The target is a band gap of 3.34 eV for ScAl2InO6 (R3), with a tolerance of 0.02 eV. We vary the strain along [0001] under uniaxial stress and compute each setting with PBE in Quantum ESPRESSO. We restrict the calculations to the settings -4.5, -3, -1.5 and 0 %, since the setup admits no others.

Starting at -1.5 %, we find 3.31 eV. We are below the target and do not yet know the direction, so we probe 0 %. The result is 3.35 eV. This lies within the tolerance, and the search ends after two runs. Exactly 3.34 eV would follow at about -0.38 %, by interpolation between the runs.